# Finding the pressure that gives MnFeO3 (R3c) a target maximum atomic spin moment

The target here is a maximum atomic spin moment of 3.68 μB for MnFeO3 (R3c), accepted within 0.02 μB. Runs at different values of the pressure are calculated with PBEsol in VASP 6.6.1 until one meets it. No run can be made at settings other than 0, 3, 6 and 12 GPa.

Starting at 0 GPa, the calculation returns 3.73 μB.

Because the first run was made at an extreme setting and came out too high, every remaining choice lies on one side of it. The workflow therefore moves to 6 GPa, and this run returns 2.22 μB.

The runs at 0 GPa and 6 GPa bracket the target. A run at 3 GPa, which lies between them, gives 3.69 μB.

This result is within the tolerance, so the search ends here.